Cd2TeSe (P3m1): biaxial strain in the (0001) plane required for a given minimum direct gap

Task: find the biaxial strain in the (0001) plane at which the minimum direct gap of Cd2TeSe (P3m1) reaches 0.223 eV, within 0.005 eV. Calculations use PBE+D2 in ABINIT 10.8.3. The crystal structures were relaxed with PBE beforehand. Runs can only be made at the following settings: -1.5, 0, +1.5 and +3 %.

Run 1 at 0 %: 0.195 eV.

The result lies below the target. A second run at +1.5 % is made to find the direction and yields 0.224 eV. The search ends here, since the result is close enough to the target. Total: two runs.